Here we search for one setting. What pressure brings the lattice parameter c of Cd3Te2Se (P-3m1) to 10.2251 Å? We accept any result within 0.0100 Å. The runs use VASP 6.6.1 with PBEsol. Our choice is limited to 0, 1.5, 3 and 4.5 GPa. Any other setting is outside what we can compute.

The first run is at 0 GPa. It gives 10.3051 Å.

We are too high at the moment. Recall that pressure usually shortens the lattice parameters. This points us to 1.5 GPa, which gives 10.2267 Å.

That is within the tolerance, so the search ends.